A search was made for the pressure that brought the lattice parameter a of ZrHfSi2O8 (I-4m2) to 6.554 Å, within 0.009 Å, using calculations with PET-MAD-S 1.6 in UPET. Only the settings 0, 5, 10, 15 and 20 GPa were accessible to the calculations.

The initial setting was 0 GPa, for which 6.603 Å was obtained. The current value was too high, and because pressure usually shortens the lattice parameters, the search turned to the side this implied. At 10 GPa the result was 6.501 Å. A linear estimate put the target at approximately 4.8 GPa. The closest setting that could be used was 5 GPa, where the result was 6.549 Å. As this was within the tolerance, the search stopped at that point.